The question was at which pressure the mean nearest-neighbour distance of AlCu (CsCl type) reaches 2.5709 Å, within 0.0030 Å. We answered it with optB86b-vdW calculations in VASP 6.6.1. The possible settings were 0, 2, 4, 6 and 8 GPa, and runs were restricted to these.

The search began at 0 GPa. The result was 2.5774 Å.

Because pressure usually brings the atoms closer together and the last result was too high, the next setting followed directly: 2 GPa. Its run gave 2.5636 Å. No setting met the target. 0 GPa and 2 GPa are neighbours among the available settings and their results bracket 2.5709 Å, but neither was within the tolerance. The closest was 0 GPa, with 2.5774 Å. A straight line between the two results reaches the target at about 0.9 GPa.